Ga8SbAs6P (Pmm2): setting the minimum direct gap with the biaxial strain in the (001) plane

The question here is at which biaxial strain in the (001) plane the minimum direct gap of Ga8SbAs6P (Pmm2) reaches 0.91 eV, within 0.03 eV. We answer it with HSE06@PBE calculations in GPAW. All calculations start from crystal structures relaxed with PBEsol. The available settings are limited to -2, -1, 0, +1 and +2 %.

At -2 %, the first calculation yields 1.13 eV. The value from the first run, made at one end of the range of settings, is too high. The remaining candidates all lie on one side of it. Taking 0 % next, we get 1.10 eV. The last step went the right way but not far enough, so we go on to +1 %. It gives 0.98 eV. Drawing a straight line through the last two results, we expect the target near +1.6 %. We take the closest available setting, +2 %, and get 0.83 eV. Here the search finds no suitable setting. Neighbours +1 % and +2 % give results on either side of 0.91 eV, and both are outside the tolerance. The best we can do is +1 %, at 0.98 eV. Interpolating in a straight line between the two results, the target would be reached at about +1.5 %.